The question for VCrNi8 (P4/m) is at which biaxial strain in the (001) plane its minimum optical phonon frequency reaches 154.84 cm⁻¹, within 1.00 cm⁻¹. We answer it with r2SCAN calculations in the unnamed code. The calculations can only be run at the following settings: -2.4, -1.2, 0, +1.2 and +2.4 %.

At 0 %, the starting point, the result is 162.38 cm⁻¹. We are above the target, and with only one run the way forward is not clear. At +1.2 % the value is 154.37 cm⁻¹. With this value inside the tolerance, the search is complete after two runs.